**Searching crystals of four elements for a target minimum direct gap**

This record follows a search through 16 crystals of four elements for a minimum direct gap of 3.4 eV, within 0.1 eV. Each candidate is calculated in turn with WC, using SIESTA.

Earlier calculations provide the volume per atom for all candidates. They are collected here.

```
candidate   structure  volume per atom (Å³)
Ba3ZrTi2O9       Cmmm                 13.27
Zn3GaInO6         R3m                 11.90
HfPbO2F2          R3m                 13.66
Zr2TiPb3O9         Pm                 13.89
BaZr2SnO6        Amm2                 14.60
MgZnTeSe         Pmm2                 28.11
Sr2MgB2O6        C2/m                 11.27
Mg5HgSe2S4       P3m1                 24.69
Ga2InAs2P        P3m1                 24.11
SrCaZr2O6       I-42m                 13.39
PbSbAsO6         P312                 13.99
Zn3CdHgS5         R3m                 21.75
HgPbTeSe         P3m1                 35.37
Mg7Te5SeS          Cm                 30.79
AlIn6As3P4        R3m                 26.16
ScGa2InSe6         R3                 23.36
```

We rely on a trend seen in earlier results for crystals of four elements. Those with a larger volume per atom mostly have a smaller minimum direct gap.

We start with Mg7Te5SeS. Its minimum direct gap is 2.1 eV. Since the value falls short of the target, ScGa2InSe6 was taken next because of its smaller volume per atom of 23.36 Å³. The result is 0.5 eV. With ScGa2InSe6 the value moved the wrong way, despite its volume per atom. Other factors matter too, and the search goes on. Since the value falls short of the target, Sr2MgB2O6 was taken next because of its smaller volume per atom of 11.27 Å³. The result is 4.7 eV. A straight line through the two latest results meets the target at a volume per atom of about 15.01 Å³, so the next candidate is BaZr2SnO6, at 14.60 Å³. It yields 3.4 eV. This crystal is the one the search was for. It took four runs to find it.